### Screening crystals of space group I-42d that contain phosphorus for a target density

Using SevenNet-0 in SevenNet, we look for a crystal with a density of 3.854 g/cm³, within 0.060 g/cm³, among 11 crystals of space group I-42d that contain phosphorus. The candidates are calculated one by one.

The table below lists the mean atomic mass of each candidate, which is already known.

| candidate | mean atomic mass (u) |
|---|---|
| CdSnP2 | 73 |
| B2PN | 17 |
| ZnSnP2 | 62 |
| CdSiP2 | 51 |
| MgSiP2 | 29 |
| ZnSiP2 | 39 |
| MgGeP2 | 40 |
| ZnGeP2 | 50 |
| CuGeP2 | 50 |
| CdGeP2 | 62 |
| BeSnP2 | 47 |

To choose the next candidate, we use a trend seen in earlier results for crystals of space group I-42d that contain phosphorus: those with a higher mean atomic mass mostly have a higher density. For B2PN, our first candidate, the calculation gives 3.288 g/cm³. The result is below the target. We therefore pick a crystal with a higher mean atomic mass, MgSiP2 (29 u), and get 2.239 g/cm³. Unexpectedly, MgSiP2 lands further from the target than before. The mean atomic mass alone does not decide the result. We keep searching. Since we are below the target, we move to a higher mean atomic mass and try ZnSnP2, with a mean atomic mass of 62 u. This gives 4.385 g/cm³. Drawing a straight line through the last two points, we expect the target at a mean atomic mass of about 54 u. We pick CdSiP2, whose mean atomic mass of 51 u is nearest, and get 3.877 g/cm³. This lies within the tolerance of the target, so we have found our crystal.